**Finding the strain along [110] under uniaxial stress that gives TiCdCu2Te4 (I-42m) the wanted transverse strain**

We want the strain along [110] under uniaxial stress that brings the transverse strain of TiCdCu2Te4 (I-42m) to 0.396 %, allowing 0.040 % either way. Calculations with PET-MAD-S 1.6 in UPET 0.3.1 settle this. The workflow supports runs at -1, -0.5, +0.5 and +1 % and at no other settings.

To begin with, we calculate at +1 % and get -0.354 %. So far the result is too low. We know that a crystal that is stretched in one direction usually shrinks across it, and that points the search toward +0.5 %. The run with +0.5 % gave -0.171 %. A straight line through the last two runs reaches the target at about -1.05 %. The nearest available setting is -1 %, which gives 0.377 %. That is within the tolerance, so the search stops here.